Finding the share of S replaced by Te that gives PbS (rock salt) the wanted lattice parameter a

At what share of S replaced by Te does the lattice parameter a of PbS (rock salt) come to 5.9213 Å (within 0.0300 Å)? To find out, we ran PBEsol calculations in VASP 6.6.1. The available settings are 0, 25, 50, 75 and 100 %, and no others can be run.

Starting at 25 %, we get 6.0689 Å. That is too high, and from one run we cannot tell which way to go, so the second run is at 50 %. It gives 6.2109 Å.

The last step went the wrong way, so the next run is on the other side, at 0 %. It gives 5.9017 Å. This falls inside the tolerance, so the search is finished.